Exercise: which of 13 crystals of three elements has a minimum direct gap of 2.3 eV, within 0.1 eV? The minimum direct gap is calculated with LDA in SIESTA, one candidate at a time.

Start with what is known. Earlier calculations give the following formation energies for the candidates.

| candidate | structure | formation energy (eV/atom) |
|---|---|---|
| AlInO3 | R-3c | −2.676 |
| Ga7As5P2 | R3m | −0.344 |
| LiInSe2 | P-4m2 | −0.875 |
| Zr2HfO6 | Immm | −4.031 |
| Ga3In2N5 | R3m | −0.624 |
| Al5BN6 | R32 | −1.660 |
| AlGaS3 | Cm | −1.012 |
| TiSiO4 | I4_1md | −3.348 |
| Pb8Se7S | Pmmm | −0.607 |
| CaSnO3 | P4mm | −2.424 |
| CaAs2C | R-3m | 0.336 |
| BaNa2S2 | P-3m1 | −1.741 |
| Pb3SO6 | Cmcm | −1.528 |

Among crystals of three elements, a higher formation energy mostly goes with a smaller minimum direct gap. This is known from earlier results, and it guides our choice. For CaAs2C, the first candidate, we get 0.5 eV. We are too low. A crystal with a lower formation energy should help. Al5BN6 has −1.660 eV/atom and gives 4.0 eV. By a linear estimate, the target needs a formation energy of about −0.691 eV/atom. The nearest crystal left is Ga3In2N5, with −0.624 eV/atom. Its value is 0.5 eV. Fit a straight line to the last two results. The target then lies at a formation energy of roughly −1.157 eV/atom. So we take AlGaS3, whose formation energy is −1.012 eV/atom. It gives 1.2 eV. A linear estimate from the last two results gives a formation energy of about −1.622 eV/atom. Among the crystals left, Pb3SO6 is nearest, at −1.528 eV/atom. There we get 2.3 eV. This crystal is the one we were looking for.